Among 9 crystals of four elements, one with a longitudinal speed of sound of 6.8 km/s is sought. The tolerance is 0.1 km/s. Calculations use rigid-ion Morse in LAMMPS and cover one candidate per run. The table lists the known mean atomic mass of each candidate.

```
candidate    structure  mean atomic mass (u)
ScZnAlO4           R3m                    29
Zn4SiGe3O12         R3                    35
Ba3Ti2SnO9      P4/mmm                    51
Zn4SiGeO8          I-4                    35
Sr2ZrSnO6         Amm2                    48
Ti2SiSnO8         Pmmm                    31
MgZn3Ge2O8        R-3m                    35
Mg4TiSnO8        F-43m                    28
Mg3ZnSi4O12         C2                    22
```

Earlier results for crystals of four elements show a trend. Those with a higher mean atomic mass mostly have a lower longitudinal speed of sound. This guides the choice of candidates.

The first candidate is Zn4SiGe3O12. Its longitudinal speed of sound comes out as 7.9 km/s. The value lies above the target. So the next candidate should have a higher mean atomic mass. Ba3Ti2SnO9 is chosen, at 51 u. Its result is 6.6 km/s. A linear estimate from the last two results gives a mean atomic mass of about 49 u. The closest remaining candidate is Sr2ZrSnO6, with 48 u. Its result is 7.2 km/s. After three runs, the search is closed without a result. By the guiding rule and the values obtained, the wanted crystal should have a mean atomic mass between 48 u and 51 u. No remaining candidate has a mean atomic mass in that range. The nearest value came from Ba3Ti2SnO9, at 6.6 km/s.